## Worked exercise: finding the biaxial strain in the (110) plane that gives SiGe (zinc blende) a chosen minimum direct gap

The minimum direct gap of SiGe (zinc blende) depends on the biaxial strain in the (110) plane. We look for the biaxial strain in the (110) plane at which it equals 1.5 eV, within 0.1 eV. All runs use SCAN in VASP. Runs are possible only at the settings 0, +1.2, +2.4 and +3.6 %.

The first run is at 0 %. It gives 2.1 eV. The first setting lies at the end of the range. Its value is too high. So the search continues on the one side that is left, with +2.4 %. This gives 1.4 eV.

The result agrees with the target 1.5 eV within the tolerance. We stop after two runs. Interpolation between the calculated points gives about +2.06 % for exactly 1.5 eV.